Determination of the pressure at which ZnTe (P6_422) attains a target change in volume per atom

Calculations with HSE06 in VASP were used to find the pressure that brings the change in volume per atom of ZnTe (P6_422) to -6.3 % within 0.4 %. The computed settings are restricted to 2, 4, 6 and 8 GPa.

Starting at 2 GPa, the calculation gives -3.5 %. A value that is too high at the very end of the range leaves only the settings on one side to be tried, and the search accordingly moved to 4 GPa, where the result was -6.4 %. This value lies within the tolerance of the target, and the search stops here.